### Which of the crystals that contain gallium comes closest to a target formation energy

The question is which of 10 crystals that contain gallium has a formation energy of -0.4444 eV/atom, within 0.0700 eV/atom. The formation energy is calculated with PET-MAD-S 1.6 in UPET 0.3.1, one candidate at a time. For all candidates, the mean atomic mass is known beforehand:

| candidate | structure | mean atomic mass (u) |
|---|---|---|
| Sc5GaN6 | P2/m | 31.55 |
| Al5Ga2As5P2 | R3m | 50.78 |
| Al3Ga4As4N3 | R3m | 50.11 |
| Ga2Tl2SeS3 | Pm | 90.42 |
| Y6AlGaCd2S14 | P3 | 54.33 |
| AlGaBiSb | Pmm2 | 106.86 |
| Al3GaIn2P6 | Cm | 47.18 |
| GaAgTeSe | P3m1 | 96.04 |
| Ga2InBi2As | I-4m2 | 124.52 |
| GaInB2Sb4 | Cm | 86.65 |

Going by earlier results for crystals that contain gallium, those with a higher mean atomic mass mostly have a higher formation energy. This guides which one to try.

A first run on Al5Ga2As5P2 yields -0.5938 eV/atom.

Too low. Moving to a higher mean atomic mass, the next candidate is Y6AlGaCd2S14 at 54.33 u, giving -1.8497 eV/atom.

Against expectation, Y6AlGaCd2S14 lands further from the target, which shows that mean atomic mass isn't the only factor. Since the result is below the target, I picked AlGaBiSb, with a higher mean atomic mass of 106.86 u, and got -0.1217 eV/atom.

A straight line through the last two results puts the target at a mean atomic mass of about 97.05 u. Of those left, GaAgTeSe comes nearest (96.04 u), and it gives -0.3572 eV/atom.

Drawing a straight line through the last two points, the target sits near a mean atomic mass of 92.03 u. The closest remaining candidate is Ga2Tl2SeS3 at 90.42 u, which gives -0.4505 eV/atom.

With that, the search is over, since this crystal meets the target within tolerance.